### Finding the share of Si replaced by Ta that sets the lattice parameter a of SiGe (zinc blende)

The goal is a lattice parameter a of 5.5578 Å for SiGe (zinc blende), within 0.0100 Å. We vary the share of Si replaced by Ta and calculate with PBEsol in GPAW 26.7.0. Calculations are available only at 0, 25, 75 and 100 %.

At 100 %, the result is 5.7881 Å. The search began at an end of the available settings. That result exceeds the target. The next candidate is 75 %, on the only side left. It yields 5.7587 Å. The value moved the right way but not far enough. Going on to 25 % gives 5.6549 Å. This moves toward the target but falls short. At 0 %, further on, the result is 5.5570 Å. The target is reached within the tolerance. In total, four runs were made.